This section searches 9 crystals of space group I-4m2 for a minimum direct gap of 1.591 eV, within 0.100 eV. Each candidate is calculated in turn with AM05 in Quantum ESPRESSO 7.5.

The table shows the mean nearest-neighbour distance for each candidate. These values were obtained in earlier calculations.

| candidate | mean nearest-neighbour distance (Å) |
|---|---|
| B3PN2 | 1.67 |
| MgZn2O3 | 1.97 |
| TaAlO4 | 1.94 |
| ScTaO4 | 1.99 |
| CaZn2O3 | 2.03 |
| ZnCd2Te3 | 2.74 |
| In2BP3 | 2.31 |
| YTaO4 | 2.01 |
| In3AsP2 | 2.57 |

Within crystals of space group I-4m2, the minimum direct gap is mostly smaller where the mean nearest-neighbour distance is larger. This rule from earlier results directs the search. The first run is for ZnCd2Te3. It gives 0.777 eV. Too low a value calls for a smaller mean nearest-neighbour distance. The next candidate is In3AsP2, at 2.57 Å. The result is 0.214 eV. The result for In3AsP2 departs from the expected trend. The mean nearest-neighbour distance does not account for everything. Further candidates follow. We need a higher result, which points to a smaller mean nearest-neighbour distance. CaZn2O3, with 2.03 Å, gives 1.557 eV. The result matches the target of 1.591 eV within the tolerance. The search ends with this crystal.